**Screening crystals of space group Cm for a given effective hole mass**

Candidates: 11 crystals of space group Cm. Wanted: an effective hole mass of 1.997 mₑ, allowing 0.070 mₑ. Each is calculated in turn with r2SCAN in VASP 6.6.1. Table of band gaps for the candidates, taken from earlier calculations:

| candidate | band gap (eV) |
|---|---|
| MgZnCd2Se4 | 1.57 |
| MgTiO3 | 2.96 |
| Mg5CdSe4S2 | 3.09 |
| Al3GaO6 | 4.52 |
| Ga5AsP4 | 1.75 |
| B6PN5 | 1.68 |
| Al3Ga3SbAs3P2 | 1.07 |
| Cd6HgTe6Se | 0.78 |
| ZnCd5Se5S | 1.14 |
| Ta2Nb4O15 | 3.13 |
| Hf2Pt2SeS7 | 0.80 |

Past results for crystals of space group Cm: where the band gap is larger, the effective hole mass is mostly larger too. Choosing candidates on that basis.

Run 1: B6PN5, with an effective hole mass of 0.330 mₑ.

Result below target. Next candidate Ta2Nb4O15, whose band gap of 3.13 eV is larger. It gives 2.005 mₑ.

This crystal meets the target of 1.997 mₑ. Search ended after two runs.